# Adjusting share of S replaced by As to reach a set film height for TiSeS (sheet)

For TiSeS (sheet), the share of S replaced by As giving a film height of 3.077 Å within 0.005 Å is sought by calculation (PET-MAD-S 1.6, UPET 0.3.1). The calculations can be done at 0, 8.33, 14.29 and 25 % and at no other settings.

Starting at 8.33 %, the result is 3.065 Å. The value is below the target, and the direction is not yet known. Second run at 0 % gives 2.930 Å. The value moved away from the target, so the next run is at 25 %, on the opposite side. It gives 3.079 Å. That meets the target 3.077 Å within tolerance. Search stopped after three runs.

Below is a list of each run from first to last.

```
share replaced (%)  height (Å)
8.33                     3.065
0                        2.930
25                       3.079
```